### Finding a chosen shear modulus among crystals that contain zinc

The target is a shear modulus of 30.34 GPa, within 2.00 GPa. There are 16 crystals that contain zinc to choose from. Candidates are calculated one by one, using MACE-MPA-0+D3(BJ) in MACE.

Each candidate's volume per atom comes from an earlier calculation. The table gathers these values.

| candidate | structure | volume per atom (Å³) |
|---|---|---|
| MgZnCdSe3 | P3m1 | 25.864 |
| Zn4CdTeSe4 | Imm2 | 24.985 |
| Zn2Ag4Si2S7O | P1 | 19.430 |
| Zn5TeC2 | P-62m | 16.719 |
| MgZn2CdTe4 | Pm | 31.375 |
| MgZn4Cd3O8 | P3m1 | 13.658 |
| Zn3Be2HgS6 | P3m1 | 18.568 |
| Zn4Te3Se | Pm | 27.053 |
| Ta2Zn2O7 | Fd-3m | 12.310 |
| Zn2Ga3InO8 | Cm | 11.419 |
| Na2ZnSiO4 | C222_1 | 12.851 |
| Zn3Al2GaTl3O12 | Cm | 12.211 |
| ZnCd4HgS6 | Pm | 24.347 |
| Mg3Zn2Se5 | I4/mmm | 19.345 |
| MgZnCdO3 | P3m1 | 13.431 |
| Mg3Zn2CdTe6 | P3m1 | 31.964 |

The choice is guided by earlier results. In crystals that contain zinc, the volume per atom and the shear modulus mostly move in opposite directions. A larger volume per atom points to a lower shear modulus.

Start with MgZn4Cd3O8. The calculation gives 26.66 GPa.

That is too low. So the next crystal should have a smaller volume per atom. The choice is Zn3Al2GaTl3O12, with a volume per atom of 12.211 Å³. It gives 46.09 GPa.

A straight line through the last two results puts the target at a volume per atom of about 13.384 Å³. Among the crystals left, MgZnCdO3 comes nearest, at 13.431 Å³. It gives 29.33 GPa.

This crystal meets the target of 30.34 GPa. The search is complete.